This section finds the strain along [001] under uniaxial stress that gives Cu5Pt (Cmmm) a uniaxial stress of 0.712 GPa. The tolerance is 0.100 GPa. MEAM calculations in LAMMPS 22 Jul 2025 are used. The available settings are -2, -1, +1 and +2 %. No other settings can be run.

A first calculation at −1 % yields −0.705 GPa. So far the value is too low. We know that more stretching needs more tensile stress. The search therefore moves to +2 % and obtains 1.508 GPa. From a straight line through the last two points, the target lies at about +0.9 %. The run at +1 % gives 0.727 GPa. The target is met within the tolerance, and the search is complete.